**Target density for GaIn3AsP3 (Cm): search over the share of In replaced by Al**

Calculations with PET-OMat-S in UPET 0.3.1 are used to find at which share of In replaced by Al the density of GaIn3AsP3 (Cm) comes to 3.07 g/cm³, within 0.08 g/cm³. The choice of setting is limited to 0, 33.3, 50, 83.3 and 100 %.

We start at 33.3 %. The result is 4.23 g/cm³.

The value is too high, and the direction is not yet known. A run at 0 % gives 4.69 g/cm³.

We reverse direction and run at 50 %. The result is 3.98 g/cm³.

The last step went the right way but not far enough. The next run is at 83.3 %. It gives 3.40 g/cm³.

That moved toward the target but fell short. At 100 %, further on, the result is 3.07 g/cm³.

The result meets the target of 3.07 g/cm³ within the tolerance. The search ends after five runs.